Picking one of the crystals that contain beryllium by its formation energy

Which of 11 crystals that contain beryllium has a formation energy of −1.89 eV/atom, within 0.08 eV/atom? To find out, we calculate the formation energy for one candidate after another with PBE in VASP 6.6.1. Earlier calculations already give the mean nearest-neighbour distance of each candidate, as listed in the table below.

| candidate | structure | mean nearest-neighbour distance (Å) |
|---|---|---|
| ZnBeCdTe3 | P3m1 | 2.60 |
| Be2GaN2Cl | P-6m2 | 1.92 |
| BeAgAs | P6_3/mmc | 2.46 |
| ZnBe2Al2Ni | Pm | 2.28 |
| LiBe2SiGe | P4/nmm | 2.38 |
| ZnBeCdS3 | P3m1 | 2.26 |
| LiBeSb | P6_3/mmc | 2.62 |
| Be12Fe | I4/mmm | 2.12 |
| BeF2 | P3_121 | 1.56 |
| Zn2BeSeS2 | P3m1 | 2.26 |
| K4BeP2 | R-3m | 2.75 |

For crystals that contain beryllium, earlier results suggest that the mean nearest-neighbour distance and the formation energy mostly rise together, so those with a larger mean nearest-neighbour distance tend to have a higher formation energy. This guides the choice. A first calculation for BeAgAs gives a formation energy of 0.09 eV/atom. Because the result is too high, we choose Be2GaN2Cl next, whose mean nearest-neighbour distance of 1.92 Å is smaller. Its value is −0.42 eV/atom. That is too high, so a crystal with a smaller mean nearest-neighbour distance is next: BeF2, whose mean nearest-neighbour distance is 1.56 Å. It gives −3.26 eV/atom. The search is closed without a match. In the course of three runs, the computed results and the search rule together indicated that the crystal we want should have a mean nearest-neighbour distance between 1.56 Å and 1.92 Å, yet none of the candidates still left to try has a mean nearest-neighbour distance in that span. The closest we came was with BeF2, at −3.26 eV/atom.